A search for a set minimum direct gap across films with (110) faces that contain oxygen

We search 10 films with (110) faces that contain oxygen for a minimum direct gap of 2.536 eV within 0.100 eV, running PBE in VASP on one candidate after another.

The following table gives the mean nearest-neighbour distance of the candidates, taken from earlier calculations.

| candidate | crystal structure | film | mean nearest-neighbour distance (Å) |
|---|---|---|---|
| Ba2CaMoO6(110) | Fm-3m | 12.0 Å | 2.1309 |
| ZrHfO4(110) | I4_1/a | 3.6 Å | 1.9936 |
| Li2O(110) | antifluorite | 8.2 Å | 1.9558 |
| CdO(110) | zinc blende | 5.5 Å | 2.1416 |
| Sc2Si2O7(110) | C2/m | 10.3 Å | 1.7208 |
| Lu2Si2O7(110) | C2/m | 10.6 Å | 1.7367 |
| TaAlO4(110) | C2/m | 3.6 Å | 1.8536 |
| Mg3Zn2O5(110) | I4/mmm | 6.4 Å | 2.1199 |
| LiCuO(110) | I4/mmm | 18.1 Å | 1.8964 |
| Y2Si2O7(110) | C2/m | 5.4 Å | 1.7456 |

For films with (110) faces that contain oxygen, earlier results link a larger mean nearest-neighbour distance to a smaller minimum direct gap in most cases, and the search follows this trend. We start with Lu2Si2O7(110), which gives 4.164 eV. To bring the value down, we pick a crystal with a larger mean nearest-neighbour distance, ZrHfO4(110) at 1.9936 Å. It gives 3.780 eV. Too high. The next choice is CdO(110), with a larger mean nearest-neighbour distance of 2.1416 Å, and it returns 0.837 eV. Too low. The next choice is Mg3Zn2O5(110), with a smaller mean nearest-neighbour distance of 2.1199 Å, and it returns 2.488 eV. This crystal meets the target of 2.536 eV, so the search ends after four runs.